This section determines which biaxial strain in the (001) plane brings the mean nearest-neighbour distance of Si3N4 (Fd-3m) to 1.7888 Å within 0.0010 Å, using r2SCAN+D3(BJ) in VASP. Calculations are available only at -1.5, -0.75, 0, +0.75 and +1.5 %.

Beginning at +0.75 %, the calculation returns 1.8001 Å.

It is known that stretching a crystal usually moves its atoms apart. Given a result that is too high, the search continued with -0.75 %, which gave 1.7893 Å.

With this result inside the tolerance, the search is complete.